Which of 12 crystals that contain sodium has a formation energy of -1.382 eV/atom, within 0.090 eV/atom? The formation energy is calculated for one candidate at a time with r2SCAN in the unnamed code. Earlier calculations provide these values of the mean nearest-neighbour distance:

```
candidate            mean nearest-neighbour distance (Å)
Na2TaAsO6 (R-3)                                    1.947
NaMoSO (R3m)                                       2.280
Na2BeSnS4 (I-4)                                    2.323
NaSb (P2_1/c)                                      3.048
Na2TaNbO6 (R-3)                                    2.061
NaLi2TlTe3 (P4/mmm)                                2.975
KNa2SbS4 (I-42m)                                   2.602
NaAlS2 (I-42d)                                     2.387
Ba2NaRuO6 (Fm-3m)                                  2.123
Na3PO4 (I-42m)                                     1.827
NaNbO3 (R3c)                                       1.987
Na2Li (I4/mcm)                                     3.293
```

Earlier results for crystals that contain sodium show that a larger mean nearest-neighbour distance mostly goes with a higher formation energy. This guides the choice of candidates.

The search starts with KNa2SbS4. The result is -1.003 eV/atom. Too high. NaAlS2 is chosen next for its smaller mean nearest-neighbour distance of 2.387 Å. The result is -1.441 eV/atom. This crystal is the match. The search took two runs.